Runs with PBEsol in VASP are used to locate the biaxial strain in the (0001) plane at which the density of CrMoCN (P3m1) equals 8.110 g/cm³, within 0.020 g/cm³. Only the following settings are open for runs: -2, -1, 0, +1 and +2 %.

Starting at 0 %, the result is 7.983 g/cm³. With the value too low, -2 % is taken next, since stretching a crystal usually lowers its density. Obtained: 8.229 g/cm³. The last two runs, joined by a straight line, put the target near -1.0 %. At -1 %, the nearest setting, the result is 8.105 g/cm³. The target was 8.110 g/cm³, and this result is within tolerance. Done.